## Locating a crystal with a given change in volume per atom among gold-doped crystals

Here the search runs over 11 gold-doped crystals, seeking a change in volume per atom of 1.029 % within 0.100 %. We compute one candidate at a time, with LDA in the unnamed code.

From earlier calculations, the candidates have these values of distance to the site's neighbours:

| candidate | crystal structure | defect | mean distance to neighbours (Å) |
|---|---|---|---|
| CoNiCu2 | P4mm | Au-doped, −3.6% biaxial strain in the (001) plane, cell of 36 atoms | 2.52 |
| Ba2CuHgO4 | P4/mmm | Au-doped, cell of 32 atoms | 2.00 |
| Ni | fcc | Au-doped, cell of 27 atoms | 2.50 |
| Al6CuIrMo | I4mm | Au-doped, cell of 36 atoms | 2.58 |
| AlCu | C2/m | Au-doped, cell of 30 atoms | 2.63 |
| HfMnO3 | R3c | Au-doped, cell of 40 atoms | 2.56 |
| Al2CoCu | Cmmm | Au-doped, cell of 36 atoms | 2.51 |
| LiAg7 | Fm-3m | Au-doped, cell of 32 atoms | 2.82 |
| PdAs2 | C2/c | Au-doped, cell of 54 atoms | 2.48 |
| MgSiO3 | R-3 | Au-doped, cell of 70 atoms | 2.23 |
| Ti2Ag | I4/mmm | Au-doped, cell of 27 atoms | 2.85 |

In earlier results for gold-doped crystals, candidates with a larger distance to the site's neighbours have mostly had a smaller change in volume per atom, which points the search in a useful direction.

For the first candidate, Au-doped AlCu, the calculation gives 1.942 %.

The result lies above the target. We therefore move to Au-doped Ti2Ag, with a larger distance to the site's neighbours of 2.85 Å, and obtain 0.009 %.

The linear estimate from the last two results places the target near a distance to the site's neighbours of 2.73 Å. The closest remaining candidate is Au-doped LiAg7, at 2.82 Å, which yields 0.162 %.

It is worth recording where this search finishes. The bounds on the distance to the site's neighbours are 2.63 Å and 2.82 Å, fixed by the results so far and by the guiding rule, and no untried crystal falls between them. The best we managed was 0.162 %, for Au-doped LiAg7, after three runs in total.